The aim of this search is the strain along [001] under uniaxial stress that brings the minimum direct gap of NaBF4 (Cmcm) to 10.61 eV within 0.01 eV. All runs use HSE06@PBE in GPAW. All structures were relaxed beforehand with PBEsol, and I kept them fixed for the calculations reported here. Runs are possible only at -1.2, 0, +1.2 and +2.4 %, so the answer has to come from these settings.

At +1.2 % I get 10.55 eV. The result lies below the target. To find out which way to go, I added a run at 0 %, with a result of 10.58 eV. A straight line through the last two runs reaches the target at about -1.2 %. The nearest available setting is -1.2 %, which gives 10.61 eV. That is close enough to the target of 10.61 eV, and the search ends here.

The table below lists all the runs I have described so far, in the order I made them.

\begin{tabular}{lr}
\hline
strain (\%) & minimum direct gap (eV) \\
\hline
1.2 & 10.55 \\
0 & 10.58 \\
-1.2 & 10.61 \\
\hline
\end{tabular}